Among 15 crystals of four elements, an effective electron mass of 0.537 mₑ, within 0.040 mₑ, is sought. Each candidate is calculated in turn with r2SCAN in VASP.

Earlier calculations give the minimum direct gap for each candidate, as follows.

```
candidate              minimum direct gap (eV)
Ca2Mg4Bi3P (P3m1)                         1.03
GaInAsP (Pmm2)                            0.72
Lu2ScInN4 (I-4m2)                         1.06
ZnCdW2O8 (P2)                             3.39
Ga2In2GeO8 (C2/m)                         2.20
KMgBiH6 (P3m1)                            3.29
SrAlSnH (P3m1)                            1.49
Al2GaInSb4 (P-4m2)                        0.84
ScInCu2S4 (P222_1)                        1.23
ScInCu2O4 (C2/m)                          1.58
CdSiSbAs (I2_12_12_1)                     0.49
Cd2SnPb2S5 (R3m)                          0.81
K6TaNbSe8 (R3)                            2.18
Sr2ZrTiO6 (Fm-3m)                         2.91
TiCdCu2Se4 (I-42m)                        0.83
```

For crystals of four elements, earlier results link a larger minimum direct gap to a larger effective electron mass in most cases. The choice follows this rule.

For Al2GaInSb4, the first candidate, the effective electron mass is 0.130 mₑ.

The value lies below the target, so ScInCu2O4 is chosen for its larger minimum direct gap, 1.58 eV. It yields 0.529 mₑ.

This is within the tolerance, and the search stops at this crystal after two runs.